## Reaching a chosen band gap in GeS (Pnma) by adjusting biaxial strain in the (100) plane

The question here concerns GeS (Pnma): what biaxial strain in the (100) plane brings its band gap to 1.316 eV, give or take 0.010 eV? Calculations with revPBE, carried out in PySCF, provide the answer. The structures used here were not relaxed with the same method but had been relaxed beforehand with rev-vdW-DF2. A run is possible at each of -2.4, -1.2, 0, +1.2 and +2.4 %, and these are the only settings we can use.

The first run, at 0 %, gives 1.093 eV. The result is too low, but a single run leaves the direction open. A second calculation at −2.4 % gives 0.538 eV. Drawing a straight line through the two latest results, we expect the target near +1.0 %. We therefore run at +1.2 %, the closest setting available, and obtain 1.322 eV. Since this is within the tolerance, no further runs are needed, and the search ends after three runs.